# Screening films that contain zinc by surface energy

The task: among 11 films that contain zinc, find one with a surface energy of 0.95 J/m², within 0.02 J/m². Each candidate takes a Stillinger-Weber calculation in LAMMPS, run one after another.

Earlier calculations give the mean nearest-neighbour distance of each candidate:

```json
[
  {"candidate": "ZnCdHg4Se6(010)", "crystal structure": "Cm", "film": "19.2 Å", "mean nearest-neighbour distance (Å)": 2.5575},
  {"candidate": "ZnCdSe2(11-20)", "crystal structure": "R3m", "film": "16.8 Å", "mean nearest-neighbour distance (Å)": 2.4935},
  {"candidate": "Zn5Te4Se(100)", "crystal structure": "Imm2", "film": "8.5 Å", "mean nearest-neighbour distance (Å)": 2.5699},
  {"candidate": "ZnHgTeSe(11-20)", "crystal structure": "P3m1", "film": "6.5 Å", "mean nearest-neighbour distance (Å)": 2.5505},
  {"candidate": "Zn6Se5S(010)", "crystal structure": "Cm", "film": "18.1 Å", "mean nearest-neighbour distance (Å)": 2.4140},
  {"candidate": "Zn2CdS3(110)", "crystal structure": "Cmc2_1", "film": "5.8 Å", "mean nearest-neighbour distance (Å)": 2.3769},
  {"candidate": "ZnCdSeS(11-20)", "crystal structure": "R3m", "film": "12.0 Å", "mean nearest-neighbour distance (Å)": 2.4435},
  {"candidate": "ZnS(11-20)", "crystal structure": "P6_3mc", "film": "9.6 Å", "mean nearest-neighbour distance (Å)": 2.3391},
  {"candidate": "Zn4CdSe4S(100)", "crystal structure": "Imm2", "film": "8.0 Å", "mean nearest-neighbour distance (Å)": 2.4345},
  {"candidate": "ZnHgSe2(100)", "crystal structure": "Pna2_1", "film": "14.3 Å", "mean nearest-neighbour distance (Å)": 2.5032},
  {"candidate": "ZnCdTe2(11-20)", "crystal structure": "R3m", "film": "9.0 Å", "mean nearest-neighbour distance (Å)": 2.6811}
]
```

For films that contain zinc, earlier results suggest that the surface energy is mostly lower when the mean nearest-neighbour distance is larger. We let this guide the search. The calculation for Zn5Te4Se(100), the first candidate, gives 0.75 J/m². Too low. We pick a crystal with a smaller mean nearest-neighbour distance, ZnCdSe2(11-20) (2.4935 Å), and get 0.82 J/m². The last two results give a linear estimate of about 2.3516 Å for the mean nearest-neighbour distance. Of the remaining crystals, ZnS(11-20), at 2.3391 Å, is nearest, and it gives 1.19 J/m². Draw a straight line through the last two results: it reaches the target at a mean nearest-neighbour distance of about 2.4393 Å. Among those left, ZnCdSeS(11-20) with 2.4435 Å is nearest. Its result is 0.85 J/m². From the last two results, a linear estimate gives a mean nearest-neighbour distance of about 2.4128 Å. We take Zn6Se5S(010), the nearest remaining crystal at 2.4140 Å, and get 0.96 J/m². This is the crystal we were looking for.